The aim was to find the pressure at which ZnHgSeS (P3m1) has a volume per atom of 24.00 Å³, to within 0.03 Å³, using r2SCAN calculations in VASP. Calculations are available only at 0, 0.5, 1 and 1.5 GPa, so the answer is limited to these settings.

At 0 GPa, the starting point, the result is 24.37 Å³.

It is known that pressure lowers the volume per atom. As the value so far is too high, the search turned to 0.5 GPa, where the result was 24.17 Å³.

A linear estimate from the last two runs points to about 0.93 GPa. We used 1 GPa, as near to this as possible, and found 23.98 Å³.

With this the target of 24.00 Å³ is met within the tolerance, and the search is complete.

All of these runs are collected in the following table in the order in which they were carried out.

```
pressure (GPa)  volume per atom (Å³)
0                              24.37
0.5                            24.17
1                              23.98
```